The target is a mean nearest-neighbour distance of 2.188 Å, with a tolerance of 0.030 Å, and the candidates are 11 crystals that contain carbon. Their mean nearest-neighbour distance is calculated individually with PBEsol in VASP.

Known values of the mean atomic mass for the candidates are as follows.

```
candidate           mean atomic mass (u)
Hf3C2N (C2/m)                         96
Zr2CN (R-3m)                          52
Mg2Ag2CS (P4mm)                       51
ZnCdC4S4N4 (I-4)                      29
Ti3Fe6Sn2C (P-3m1)                    61
Ta4CN3 (R-3m)                         97
Ge2SnPb5C4 (P3m1)                    112
Hf2Ti2CN3 (R3m)                       63
FeSe3C (R-3c)                         61
LiCNO (R3m)                           12
TiNb4CN4 (C2/m)                       49
```

The selection relies on a trend found earlier for crystals that contain carbon: a higher mean atomic mass mostly accompanies a larger mean nearest-neighbour distance.

1. Starting with Ge2SnPb5C4, one obtains 2.402 Å.
2. Since the value is too high, the search moves to a lower mean atomic mass and takes Hf3C2N (96 u), which yields 2.274 Å.
3. This is too high, so a crystal with a lower mean atomic mass is taken next: Hf2Ti2CN3, with a mean atomic mass of 63 u. It gives 2.176 Å.

The crystal thus meets the target of 2.188 Å, and no further candidate is examined.